The Fermi velocity of crystals of two elements and the search for a given value

Using PBE in VASP, I calculated the Fermi velocity for one candidate at a time, to find which of 11 crystals of two elements reaches 0.86 ×10⁵ m/s within 0.20 ×10⁵ m/s. The crystal structures had been relaxed beforehand with r2SCAN. The mean atomic mass is already known for every candidate and is listed below:

| candidate | structure | mean atomic mass (u) |
|---|---|---|
| CaAg3 | I4/mmm | 91 |
| AuO2 | fluorite | 76 |
| AlMo3 | Immm | 79 |
| CaAu3 | I4/mmm | 158 |
| LaAu | Cmcm | 168 |
| NbPd3 | I4/mmm | 103 |
| CaMg3 | Fm-3m | 28 |
| AlRu3 | Immm | 83 |
| Nb3Al | Immm | 76 |
| CsO2 | I4/mmm | 55 |
| TaC | rock salt | 96 |

For crystals of two elements, earlier results indicate that the Fermi velocity is mostly higher where the mean atomic mass is higher. The choice of candidates followed this. The first calculation, for NbPd3, gave 4.49 ×10⁵ m/s. To bring the value down, the next crystal needed a lower mean atomic mass. I took CsO2, with 55 u, and the result was 0.91 ×10⁵ m/s. This is the crystal sought. The search took two runs in total.